**Target mean nearest-neighbour distance of CoCuAu2 (C2/m) and the corresponding shear strain between [100] and [010]**

We require the shear strain between [100] and [010] that brings the mean nearest-neighbour distance of CoCuAu2 (C2/m) to 2.66 Å (tolerance 0.01 Å). Runs were made with LAMMPS 22 Jul 2025 at the EAM level. The settings that can be calculated are 0, +2.25, +4.5 and +6.75 %. Values in between cannot be run.

We began at 0 %, which gives 2.68 Å.
Because the first setting was at the edge of the range and its value was too high, the remaining settings all lie in one direction. +2.25 % follows and returns 2.66 Å.
That lies within tolerance, and no further runs are needed.